The aim is to identify, among 11 crystals of the Cu3Au type, a crystal whose net spin moment per atom is 1.43 μB within 0.06 μB. Calculations with LDA in VASP are performed on one candidate at a time. The densities of states near the Fermi level of the candidates are known from previous calculations and are given below.

| candidate | DOS within 0.2 eV of the Fermi level (states/eV per atom) |
|---|---|
| TiCo3 | 1.369 |
| Ce3Sn | 3.282 |
| Fe3W | 1.364 |
| Fe3Ag | 1.152 |
| Fe3Ge | 1.172 |
| Ce3In | 3.482 |
| Ni3Pd | 1.684 |
| ZnFe3 | 0.989 |
| LiFe3 | 0.758 |
| Ni3Pt | 1.762 |
| FeCo3 | 1.977 |

For crystals of the Cu3Au type, the net spin moment per atom has been found in most cases to decrease as the density of states near the Fermi level increases, which informs the selection of the next candidate. The first candidate is FeCo3, and its net spin moment per atom comes out at 0.64 μB. As the result is too low, ZnFe3 is chosen next, its density of states near the Fermi level of 0.989 states/eV per atom being lower. It produces 1.44 μB. ZnFe3 meets the target with a value of 1.44 μB. The search required two runs.